Our aim was to locate the biaxial strain in the (0001) plane at which Co3NiSi8 (R-3m) has a volume per atom of 13.045 Å³, allowing a deviation of 0.030 Å³, and we did this through a series of PBE calculations in Quantum ESPRESSO. The set of settings we were able to run comprises 0, +1, +2 and +3 % and nothing else.

At 0 %, the first calculation returned 12.899 Å³. The value obtained so far was too low, and since stretching a crystal usually gives it more volume, the search moved to +2 %, which gave 13.240 Å³.

The last two runs, joined by a straight line, point to about +0.9 %. At +1 %, the nearest setting we could use, the calculation gave 13.063 Å³. This lies within the tolerance, so the search ended here after three runs.